For SiC (wurtzite), I need the share of Si replaced by Sn that brings the lattice parameter a to 3.59 Å, within 0.02 Å. The runs use SevenNet-l3i5 in SevenNet. Only 0, 33.3, 50, 83.3 and 100 % can be computed, so I stay with those.

The first run, at 83.3 %, gives 3.50 Å.

Too low. One run does not show which way to go, so I try 100 %. It gives 3.58 Å. This is within tolerance: 3.58 Å at 100 %, after two runs.